We want an in-plane stress of -3.6 GPa for TiSiC2 (P3m1), within 0.7 GPa. The setting to change is the biaxial strain in the (0001) plane. All runs are RPBE calculations in GPAW 26.7.0. We can only run the calculation at -2.4, -1.2, +1.2 and +2.4 %. No other settings are available.

At +1.2 %, the first run gives 3.5 GPa.

So far the result is too high. Because more stretching needs more tensile stress, the next setting is -1.2 %. It gives -3.9 GPa.

This meets the target. The search is over after two runs.

If we interpolate between the runs, we get -3.6 GPa exactly at about -1.10 %.